## Pressure needed for a given lattice parameter c in MoSn4S10 (P-3m1)

The aim is to find the pressure at which MoSn4S10 (P-3m1) has a lattice parameter c of 27.5534 Å, within 0.1000 Å. Method: rVV10 in the unnamed plane-wave code. Calculations can be done at 0, 2, 4 and 6 GPa and at no other setting.

Starting at 0 GPa gives 29.1450 Å. The current value is too high. It is known that pressure usually shortens the lattice parameters. This points to 2 GPa, and the run there gives 28.1412 Å. By a straight line through the last two points, the target lies at about 3.2 GPa. 4 GPa is the nearest setting and gives 27.5136 Å. That result is close enough to 27.5534 Å. The search stops after three runs.